Biaxial strain in the (010) plane needed to reach a target Fermi velocity in TiW (Cmmm)

For TiW (Cmmm), the question is which biaxial strain in the (010) plane gives a Fermi velocity of 3.730 ×10⁵ m/s, within 0.010 ×10⁵ m/s. Calculations with PBE, run in CP2K, are used to answer it. The data set covers the settings 0, +1, +2 and +3 % and no others.

The search starts at 0 %, and the value there is 4.013 ×10⁵ m/s. The search began at one boundary of the settings, where the value proved too high. Moving to the only side left, it tries +1 % and finds 3.951 ×10⁵ m/s. The direction was right but the step too short. A run further on, at +2 %, gives 3.864 ×10⁵ m/s. The last two results, joined by a straight line, reach the target at about +3.5 %. Taking the nearest available setting, +3 %, gives 3.735 ×10⁵ m/s. Since this lies within the tolerance, the search is finished.